Adjusting the biaxial strain in the (001) plane to obtain a target density for TiNbSi4 (F222)

The aim was to find the biaxial strain in the (001) plane at which the density of TiNbSi4 (F222) reached 5.103 g/cm³ within 0.009 g/cm³. This was determined from PBEsol calculations in VASP 6.6.1. The grid of settings comprised -2.25, -1.5, -0.75 and 0 % only.

Starting at 0 %, we obtained 4.973 g/cm³. The result was too low. It is known that stretching a crystal usually lowers its density. The search therefore moved to -0.75 %, and this run gave 5.034 g/cm³.

A linear estimate from the last two runs placed the target near -1.60 %, so the next run was made at -1.5 %, the closest available setting. It gave 5.097 g/cm³. With this result inside the tolerance, the search ended.